Selecting a crystal by formation energy from a set of crystals of space group Cm

The task is to pick from 12 crystals of space group Cm the one whose formation energy comes within 0.0700 eV/atom of -1.0237 eV/atom. Calculations with MACE-MPA-0 in MACE 0.3.16 are run for one candidate at a time. From earlier calculations we have the mean nearest-neighbour distance for each candidate. These values are shown below.

| candidate | mean nearest-neighbour distance (Å) |
|---|---|
| Ta3Nb4VN8 | 2.189 |
| Co5Pt3Si8 | 2.306 |
| Si5GeSn2 | 2.458 |
| Al6Ga2As7P | 2.453 |
| TiSiN2O | 1.731 |
| Ge2Sb2Te3S2 | 2.697 |
| Al6SbN5 | 1.940 |
| Ti5GeSnC5 | 2.108 |
| Ga5In3SbAsP6 | 2.458 |
| MgZnAl3InO8 | 1.927 |
| FeCoB | 2.108 |
| Cd4Se3S | 2.643 |

To guide the choice, we use what earlier results for crystals of space group Cm show, namely that a larger mean nearest-neighbour distance usually comes with a higher formation energy. For TiSiN2O, our first candidate, the result is -1.7691 eV/atom. Since the result is too low, we choose Al6SbN5, whose mean nearest-neighbour distance of 1.940 Å is larger. The calculation gives -1.0346 eV/atom. The result meets the condition, so this is the crystal sought, found after two runs.